For TaCo2 (cubic Laves), find the strain along [001] under uniaxial stress at which the density comes to 12.887 g/cm³ within 0.009 g/cm³. Each run is a calculation with PBE in GPAW. Runs can be done only at 0, +1.2, +2.4 and +3.6 %.

Starting at 0 %, the result is 13.006 g/cm³. The value so far is too high. Since stretching a crystal usually lowers its density, the next setting is +1.2 %, which gives 12.947 g/cm³. Next comes +2.4 %, the available setting nearest to +2.4 %, where a straight line through the last two runs reaches the target. It gives 12.886 g/cm³. The search therefore ends here, after three runs, with a result close enough to 12.887 g/cm³.